Screening crystals of space group Cmce for a target formation energy

This search covers 10 crystals of space group Cmce. The target formation energy is -1.07 eV/atom, with a tolerance of 0.08 eV/atom. One candidate at a time is calculated with PBE+U, using VASP. The mean atomic mass of all candidates is already available. It is listed below.

\begin{tabular}{lr}
\hline
candidate & mean atomic mass (u) \\
\hline
KMnF5 & 27 \\
Gd2Mg2AlSi4 & 56 \\
RbBaCrO3 & 54 \\
Eu2Pd5Sn4 & 119 \\
Eu3AlP3 & 82 \\
KBaCrO3 & 46 \\
CsBaCrO3 & 62 \\
KBaCoO3 & 47 \\
KCaCrO3 & 30 \\
Sr4Cr2O7 & 44 \\
\hline
\end{tabular}

For crystals of space group Cmce, earlier results link mean atomic mass and formation energy. When the mean atomic mass is higher, the formation energy is mostly higher as well. This guides the search.

We start with Sr4Cr2O7. The calculation gives -2.79 eV/atom. Since the result is too low, the next candidate has a higher mean atomic mass. It is Eu3AlP3, whose mean atomic mass is 82 u. The calculation gives -1.07 eV/atom. The value meets the target of -1.07 eV/atom. The search ends with this crystal.